Adjusting pressure to reach a target maximum atomic spin moment in Fe2BiP (P-6m2)

The question is at which pressure the maximum atomic spin moment of Fe2BiP (P-6m2) reaches 1.051 μB, within 0.020 μB. Calculations with PBE in VASP are used to answer it. Calculations could be carried out only at the following settings: 0, 2.5, 5 and 7.5 GPa.

The series began at 5 GPa, with a result of 1.010 μB.

As the value is too low and the direction is not yet known, a second point was calculated at 2.5 GPa. The result was 1.054 μB.

This result falls within the accepted tolerance around the target of 1.051 μB. No further setting was tested.